Which of 10 crystals that contain ruthenium has a formation energy of -0.5055 eV/atom, to within 0.0500 eV/atom, is determined by calculating one candidate after another with r2SCAN in VASP.

The candidates are listed below together with their mean nearest-neighbour distance, taken from earlier calculations.

```
candidate	mean nearest-neighbour distance (Å)
Ba2NbRuO6 (P4/mmm)	2.1600
RuO2 (I4_1/amd)	1.9667
TiNbAl2Ru4 (P4/mmm)	2.6398
TiTa2Ru3 (P4/mmm)	2.6977
TiRuSb2O6 (C2/m)	1.9958
TiAlRu2 (Heusler)	2.6226
CoNiRuSi6 (P3m1)	2.3135
NbRu (P4/mmm)	2.7437
Al3Ru (R-3m)	2.6082
AlGaNi2Cu2Ru2 (P4mm)	2.4868
```

Candidates were chosen with reference to earlier results for crystals that contain ruthenium, which show that a larger mean nearest-neighbour distance mostly goes with a higher formation energy. A first calculation is performed for Ba2NbRuO6 and yields a formation energy of -2.7070 eV/atom. As the value falls short of the target, a candidate with a larger mean nearest-neighbour distance is chosen, namely NbRu (2.7437 Å), which yields -0.2375 eV/atom. A straight line through the last two results places the target at a mean nearest-neighbour distance of about 2.6804 Å. Of the remaining candidates, TiTa2Ru3 (2.6977 Å) comes closest and gives -0.5143 eV/atom. As this value lies within the tolerance of the target, the search among the crystals was concluded with this candidate.